# Matching a target c-axis lattice thermal conductivity at 300 K among crystals of space group I-42d

To identify which of 8 crystals of space group I-42d has a c-axis lattice thermal conductivity at 300 K of 34.4 W/(m K) within 1.0 W/(m K), we calculate the candidates one at a time with PET-OMat-S in UPET.

The table collects the mean atomic mass of the candidates, which we know before starting.

| candidate | mean atomic mass (u) |
|---|---|
| GaAlAs2 | 61.64 |
| CuInS2 | 60.62 |
| InCuSe2 | 84.08 |
| Al2CO | 20.49 |
| GaCuSe2 | 72.80 |
| CdGeP2 | 61.75 |
| AlCuSe2 | 62.12 |
| ZnGeN2 | 41.51 |

In earlier results for crystals of space group I-42d, the c-axis lattice thermal conductivity at 300 K is mostly lower where the mean atomic mass is higher. This guides which candidate we examine next.

Starting with AlCuSe2, we find a c-axis lattice thermal conductivity at 300 K of 4.0 W/(m K). To bring the value up, we select Al2CO, whose mean atomic mass of 20.49 u is lower, and obtain 33.7 W/(m K). This crystal is the one sought, and the search ends.